### Finding a target electron mean free path at 300 K among crystals that contain aluminium

The aim is to find, among 13 crystals that contain aluminium, one with an electron mean free path at 300 K of 20.8 nm, to within 0.7 nm. Candidates are calculated one after another with r2SCAN, using the unnamed code.

Earlier calculations give the following values of Drude plasma energy for the candidates.

| candidate | structure | Drude plasma energy (eV) |
|---|---|---|
| Al3NiCu2 | P-3m1 | 6.66 |
| Al2Au | antifluorite | 7.70 |
| Al3Ni2Ag | P4/mmm | 7.04 |
| TiAl3 | Pmmm | 4.14 |
| Mo2AlC | P-6m2 | 4.38 |
| TiTaAlW | P4mm | 3.03 |
| TaAl3Ni2 | P4/mmm | 4.77 |
| Al2RhRu | Heusler | 6.48 |
| Al4CuIr | I422 | 5.77 |
| LuAl3 | Cu3Au type | 6.21 |
| Al3Cu | I4/mmm | 10.59 |
| Hf2Al3Pd | R-3m | 3.81 |
| ZrTaAl2 | P4/mmm | 5.34 |

In previous results for crystals that contain aluminium, the electron mean free path at 300 K is mostly longer when the Drude plasma energy is higher. That trend guides which candidate to try.

1. We start with Hf2Al3Pd. Its electron mean free path at 300 K comes out as 5.8 nm.
2. The value falls short, so the next choice is Al3NiCu2, with a higher Drude plasma energy of 6.66 eV. It comes out at 23.2 nm.
3. A linear estimate through the last two points gives a Drude plasma energy of about 6.27 eV. The remaining crystal closest to that is LuAl3, at 6.21 eV. It comes out at 20.5 nm.

That matches the target 20.8 nm within the tolerance, and the search ends after three runs.